### Which of the crystals that contain magnesium has the effective electron mass we want

I looked for a crystal with an effective electron mass of 0.326 mₑ, within 0.010 mₑ, among 12 crystals that contain magnesium, working through them one at a time with LDA in Quantum ESPRESSO.

Each candidate's band gap was already available from earlier calculations, and the table below lists them.

| candidate | band gap (eV) |
|---|---|
| MgHgS2 (R3m) | 0.621 |
| Mg4TeSe3 (Cm) | 1.942 |
| CaMg2Sb2 (P-3m1) | 0.639 |
| CaMgSi2O6 (C2/c) | 5.333 |
| CaMg4O5 (Immm) | 4.440 |
| MgO (wurtzite) | 3.507 |
| Mg2SiGeN4 (Pc) | 3.579 |
| SrMg2Sb2 (P-3m1) | 0.832 |
| MgO (rock salt) | 5.038 |
| Mg2ZnO3 (P-3m1) | 3.376 |
| MgZnHgTe3 (P3m1) | 0.397 |
| BaMg2Sb2 (P-3m1) | 0.783 |

Among crystals that contain magnesium, a larger band gap has mostly gone with a larger effective electron mass in earlier results, which helped decide which candidate to try.

The first candidate was Mg4TeSe3, with an effective electron mass of 0.187 mₑ. That is too low, so next I took a crystal with a larger band gap: CaMg4O5, whose band gap is 4.440 eV. It gave 0.366 mₑ. From a straight line through the last two results I estimated a band gap of about 3.882 eV, and Mg2SiGeN4, at 3.579 eV, was the closest one still untried. Its result was 0.320 mₑ. This is therefore the crystal the search was meant to find, reached after three runs.